At what strain along [111] under uniaxial stress does the volume per atom of EuO (rock salt) reach 16.72 Å³, within 0.01 Å³? Calculations with LAK in VASP answer this. We may pick from -1, -0.5, 0, +0.5 and +1 %. No other setting can be run.

The first run, at 0 %, gives 16.76 Å³.

We know that stretching a crystal usually gives it more volume. The current value is too high. This points to -0.5 % as the next setting. The result is 16.72 Å³.

It meets the tolerance. In total the search took two runs.